We search 15 crystals that contain barium for a maximum zone-centre phonon frequency without LO shift of 236 cm⁻¹ within 20 cm⁻¹, calculating each candidate separately with MACE-MPA-0 in MACE 0.3.16.

Each candidate already has a bulk modulus from earlier calculations. The table collects these values.

```
candidate            bulk modulus (GPa)
Ba3GeSe4 (Pm-3m)                  43.24
BaMg2Hg3O6 (C2/m)                 68.12
Ba2TaAsO6 (Fm-3m)                140.49
BaSrBi4O12 (P2/m)                 62.46
BaCoPtAs2 (I-4m2)                 53.87
Ba3P (P6_3/mcm)                    6.98
Ba3Nb2SnO9 (P-3m1)                87.13
BaSrRhO4 (I4mm)                   99.36
BaSrZrTiO6 (Pmmm)                157.43
BaIn2SbP (P6_3mc)                 37.48
KBaZrNbO6 (F-43m)                154.99
Ba3Zr2SnO9 (P4/mmm)              141.87
Ba2TaAlO6 (Fm-3m)                160.09
BaSr2Hf3O9 (P-3m1)               162.06
BaYCuRuO5 (P4mm)                 110.16
```

Among crystals that contain barium, a higher bulk modulus mostly goes with a higher maximum zone-centre phonon frequency without LO shift, according to earlier results. The search uses this to pick candidates. First, we calculate BaMg2Hg3O6 and obtain 653 cm⁻¹. Since the value is too high, we move to a lower bulk modulus and calculate Ba3P (6.98 GPa), which yields 234 cm⁻¹. With this result inside the tolerance, the search is complete.